## Crystals of the CsCl type screened for a target lattice parameter a

The task is to find, among 15 crystals of the CsCl type, a crystal with a lattice parameter a of 3.594 Å, within 0.050 Å. Candidates are calculated one after another with PBE in VASP. The candidates and their known mean atomic mass are as follows.

| candidate | mean atomic mass (u) |
|---|---|
| NaCl | 29.2 |
| AlAg | 67.4 |
| CoSi | 43.5 |
| BaCd | 124.9 |
| ErZn | 116.3 |
| CoRh | 80.9 |
| YAg | 98.4 |
| BaHg | 169.0 |
| TlI | 165.6 |
| TmCd | 140.7 |
| CuHg | 132.1 |
| TiFe | 51.9 |
| YHg | 144.7 |
| AlAu | 112.0 |
| AlPt | 111.0 |

In earlier results for crystals of the CsCl type, the mean atomic mass and the lattice parameter a mostly rise together: a higher mean atomic mass goes with a larger lattice parameter a. This is used to select the next candidate. The search opens with BaHg. Its lattice parameter a is 4.203 Å. This is too high, so a crystal with a lower mean atomic mass is chosen next: ErZn, with a mean atomic mass of 116.3 u. It gives 3.583 Å. The result falls within the tolerance, and the search among the crystals stops here after two runs.